Aim: find the share of F replaced by Cl at which LiF (rock salt) has a refractive index of 1.46, within 0.02. The runs use r2SCAN+D3(BJ)-ATM in the unnamed code. We can run at 0, 25, 50, 75 and 100 % and at no other settings.

At 25 % the calculation returns 1.50.

The value is above the target. With only one point the direction is unknown, so we try 75 %, which gives 1.63.

Drawing a straight line through the last two points puts the target near 10 %. We run the nearest available setting, 0 %, and get 1.41.

Neither 0 % nor 25 % is close enough, although 1.46 lies between their results and no setting exists in between. The nearer of the two is 25 %, at 1.50. A linear estimate gives roughly 14 % for the target.